A chosen maximum zone-centre phonon frequency without LO shift sought among crystals that contain antimony

Among 14 crystals that contain antimony, one with a maximum zone-centre phonon frequency without LO shift of 234 cm⁻¹, within 10 cm⁻¹, was to be found. Candidates were calculated one at a time with LDA in CP2K 2026.2.

Listed below is the mean nearest-neighbour distance of each candidate, taken from earlier calculations.

\begin{tabular}{lrr}
\hline
candidate & structure & mean nearest-neighbour distance (Å) \\
\hline
SnBiSbSe4 & I-4m2 & 2.8554 \\
Al4SbAs3 & Pmm2 & 2.4649 \\
GaSb & zinc blende & 2.6222 \\
CuBiSbCl & P3m1 & 2.5270 \\
Al3SbP2 & I-4m2 & 2.4171 \\
B3SbO6 & C2 & 1.4318 \\
BiSbSe3 & Cm & 2.7049 \\
SbAsTe2Se & P2\_1/m & 2.8336 \\
SnSb2Te2Se2 & R3m & 2.9012 \\
CdSiSb2 & P3m1 & 2.6044 \\
Bi2Sb2Te3S3 & R3m & 2.9001 \\
Ca2AlSb & Amm2 & 2.9475 \\
Rb2Ca2SbAs & P4mm & 3.1473 \\
Sb2SeO2 & I4/mmm & 2.4316 \\
\hline
\end{tabular}

Among crystals that contain antimony, earlier results indicate that the maximum zone-centre phonon frequency without LO shift is mostly lower where the mean nearest-neighbour distance is larger. This served as a guide in the search.

1. The search was started with B3SbO6, which gave 1484 cm⁻¹.
2. Too high a result was obtained, and the next candidate, SnSb2Te2Se2, was picked for its larger mean nearest-neighbour distance of 2.9012 Å. Its result is 181 cm⁻¹.
3. From a straight line through the last two results, a mean nearest-neighbour distance of about 2.8414 Å would be needed. SbAsTe2Se, with 2.8336 Å, is the closest of those left and gave 201 cm⁻¹.
4. To bring the result up, GaSb was taken next, as its mean nearest-neighbour distance of 2.6222 Å is smaller. It gave 229 cm⁻¹.

The target of 234 cm⁻¹ is met within the tolerance, so this crystal is the one that was sought.